Using PBE+D3(BJ) in VASP, runs on MoTeSe (P-6m2) are made at several values of biaxial strain in the (0001) plane until the volume per atom comes to 22.488 Å³, within 0.050 Å³. Only the settings -1, 0, +1 and +2 % were available for the calculations.

The series began at 0 %, with a result of 21.825 Å³.

Since the value so far is too low and stretching a crystal usually gives it more volume, the search continued with +2 %. This run gave 22.513 Å³.

The target is thus met within the tolerance, and the search concludes.

Exactly 22.488 Å³ would correspond to approximately +1.93 %, by interpolation between the runs.